This entry seeks a crystal with a substitution energy of 1.081 eV, within 0.060 eV, among 14 cadmium-doped crystals. Each candidate is calculated in turn with LDA, using CP2K.

Earlier calculations give the distance to the site's neighbours of every candidate, as set out in the following table.

| candidate | crystal structure | defect | mean distance to neighbours (Å) |
|---|---|---|---|
| LaMgNi4 | F-43m | Cd-doped, cell of 24 atoms | 2.93 |
| AlSb | Pa-3 | Cd-doped, cell of 32 atoms | 2.78 |
| GeSb2Te4 | R-3m | Cd-doped, cell of 28 atoms | 2.98 |
| AlGa2SbAs2 | P3m1 | Cd-doped, cell of 24 atoms | 2.60 |
| GaSe | P-6m2 | Cd-doped, cell of 32 atoms | 2.55 |
| GeSb2Te3S | R3m | Cd-doped, cell of 28 atoms | 3.00 |
| In2SnBi2 | C2/m | Cd-doped, cell of 30 atoms | 2.95 |
| ZnInAsSe | R3m | Cd-doped, cell of 28 atoms | 2.64 |
| GaTe | P6_3/mmc | Cd-doped, cell of 32 atoms | 2.69 |
| BiSb5Te6Se3 | Cm | Cd-doped, cell of 30 atoms | 2.93 |
| ZnIn2Se4 | I-4 | Cd-doped, cell of 35 atoms | 2.61 |
| BiIO | P4/nmm | Cd-doped, cell of 24 atoms | 2.34 |
| CaF2 | fluorite | Cd-doped, cell of 48 atoms | 2.32 |
| AlGaBiAs | R3m | Cd-doped, cell of 28 atoms | 2.71 |

For cadmium-doped crystals, earlier calculations indicate that the substitution energy is mostly lower where the distance to the site's neighbours is larger. The selection of candidates follows this trend. The search begins with Cd-doped GeSb2Te3S, which gives -0.331 eV. With the result below the target, Cd-doped AlSb follows, having a distance to the site's neighbours of 2.78 Å, which is smaller. Its result is 0.396 eV. Linear estimation from the last two results points to a distance to the site's neighbours near 2.57 Å. Cd-doped GaSe, whose distance to the site's neighbours is 2.55 Å, is the closest left, and it gives 1.119 eV. This crystal meets the target within the tolerance and is the one sought, found after three runs.